Calculations with GPAW 26.7.0 at the LDA level are applied to 12 crystals of space group R-3m, one at a time, to find a crystal whose bulk modulus is 161.6 GPa within 7.0 GPa.

Earlier calculations provide the volume per atom for every candidate, as summarised below.

```
candidate  volume per atom (Å³)
NaInF4                   11.981
KScO2                    12.880
AlCuO2                    9.684
Si3Ge                    20.323
InCuO2                   13.188
ScInN2                   11.490
ScGaN2                   10.052
ScAlN2                    9.490
V2CO                      8.765
KLaO2                    17.535
CuScO2                   12.143
NaYF4                    12.810
```

The choice of candidates was guided by earlier results for crystals of space group R-3m, in which a larger volume per atom is mostly accompanied by a lower bulk modulus.

The first candidate is KLaO2, whose bulk modulus comes out as 78.8 GPa. Too low a result leads next to InCuO2, whose volume per atom of 13.188 Å³ is smaller, and the calculation gives 149.2 GPa. A straight line through the last two points indicates a volume per atom of about 12.422 Å³, and CuScO2, whose volume per atom of 12.143 Å³ is the nearest among the rest, returns 162.6 GPa. This value matches the target of 161.6 GPa within the tolerance, so this crystal is the one sought.